Finding the biaxial strain in the (001) plane that gives MgCd2HgSe4 (I-42m) its target strain normal to the plane

At which biaxial strain in the (001) plane does the strain normal to the plane of MgCd2HgSe4 (I-42m) hit −3.349 %, within 0.300 %? We find out by running PBEsol calculations in the unnamed code. We can run the calculations at -2.4, -1.2, +1.2 and +2.4 % and at no other settings.

Starting point: +1.2 %, which gives −1.746 %.

So far the result is too high. We know that a crystal that is stretched in a plane usually gets thinner across it, so that points to +2.4 % as the next setting. It gives −3.541 %.

That is inside the tolerance, so the search stops here after two runs.